We want the pressure that brings the linear thermal expansion coefficient at 300 K of PbSe (rock salt) to 14.19 ×10⁻⁶/K, give or take 0.40 ×10⁻⁶/K. Calculations with PBEsol, run in VASP, are used to find it. The set-up allows 0, 2, 4 and 6 GPa only, so any answer has to come from one of these.

The first run, at 0 GPa, gives 18.22 ×10⁻⁶/K.

As the opening run used the end-most setting and the result was too high, the search can only go one way from here. 4 GPa gave 11.48 ×10⁻⁶/K.

The last two runs, joined by a straight line, point to roughly 2.4 GPa. Running at 2 GPa, the nearest available, gives 14.17 ×10⁻⁶/K.

With 14.17 ×10⁻⁶/K at 2 GPa, the target of 14.19 ×10⁻⁶/K is met, and the search ends after three runs.

Full list of runs, earliest at the top:

```
pressure (GPa)  linear thermal expansion at 300 K (×10⁻⁶/K)
0                                                     18.22
4                                                     11.48
2                                                     14.17
```